The question was what pressure brings the lattice parameter a of Al2GaAs2P (P3m1) to 3.914 Å, give or take 0.004 Å. I searched for the answer with PBEsol in Quantum ESPRESSO. The settings available to me are 0, 1.5, 3, 4.5 and 6 GPa, and nothing in between.

I started at 0 GPa and got 3.959 Å.

The last result was too high, and since pressure usually shortens the lattice parameters, 3 GPa was the sensible next setting. That run gave 3.912 Å. This is close enough to 3.914 Å, and the search ended with that run.